At what shear strain between [010] and [100] does FeCoNiPt (Pmmm) reach a mean nearest-neighbour distance of 2.4603 Å, to within 0.0030 Å? To find out, we run LDA calculations in SIESTA at several settings. Calculations are possible at 0, +1.5, +3 and +4.5 %, and at no other settings.

The first run, at 0 %, gives 2.5173 Å. With the first run at the end of the range already too high, every remaining candidate lies on one side. The workflow picks +3 % and obtains 2.4795 Å. From the last two runs, a linear estimate lands at about +4.5 %. The closest setting we have is +4.5 %. There the value is 2.4606 Å. The result falls within the tolerance, which completes the search.